I want to find which of the 13 crystals of four elements reaches a maximum zone-centre phonon frequency without LO shift of 889.24 cm⁻¹, within 30.00 cm⁻¹. To answer this I calculate one candidate at a time with r2SCAN in the unnamed plane-wave code.

Earlier calculations give the volume per atom for each candidate, as follows.

| candidate | volume per atom (Å³) |
|---|---|
| Sb4TeSO4 (Cmmm) | 17.48 |
| ScZnAlO4 (R3m) | 10.78 |
| Cd2PbSe2S (I-4m2) | 30.87 |
| In4SbAs2P (R3m) | 29.40 |
| Sr2ZnAsP (Cmc2_1) | 26.26 |
| MgZrTlAg (F-43m) | 20.75 |
| ZrHfGe2O8 (Cm) | 12.63 |
| Zn3CdSe2S2 (R3m) | 22.54 |
| Ga2In2Sb3As (Pmm2) | 30.30 |
| AlGaBN3 (P3m1) | 9.27 |
| Na2TaNbO6 (P4/mmm) | 12.29 |
| Al2In2SbP3 (Amm2) | 25.09 |
| KNaAl2Te4 (I422) | 31.17 |

Earlier results for crystals of four elements show that those with a larger volume per atom mostly have a lower maximum zone-centre phonon frequency without LO shift. This relation guides the choice among the candidates.

The first candidate is Zn3CdSe2S2, with a maximum zone-centre phonon frequency without LO shift of 334.17 cm⁻¹.

The value lies below the target, which points to a smaller volume per atom. The next candidate is AlGaBN3, with 9.27 Å³, and it yields 1091.00 cm⁻¹.

Linear estimate from the last two results: a volume per atom of about 12.81 Å³. Nearest remaining candidate: ZrHfGe2O8, with 12.63 Å³. Result: 892.63 cm⁻¹.

This is the crystal I was looking for, so the search ends here.